**Finding the pressure that gives BaO (NiAs type) the wanted density**

Question: at which pressure does BaO (NiAs type) reach a density of 7.352 g/cm³, to within 0.060 g/cm³? The answer comes from rigid-ion Morse calculations run in LAMMPS. The available runs cover 0, 4, 8, 12 and 16 GPa, and nothing in between or beyond.

The first run, at 0 GPa, gives 6.095 g/cm³. The value so far is too low. Since pressure raises the density, the next setting to try is 8 GPa, which gives 6.819 g/cm³. That moved toward the target but fell short, so we continue to 12 GPa and get 7.109 g/cm³. Drawing a straight line through the last two results puts the target near 15.4 GPa. The nearest setting we can use is 16 GPa, with a result of 7.369 g/cm³. This hits the target. The setting is 16 GPa, with a value of 7.369 g/cm³, found in four runs.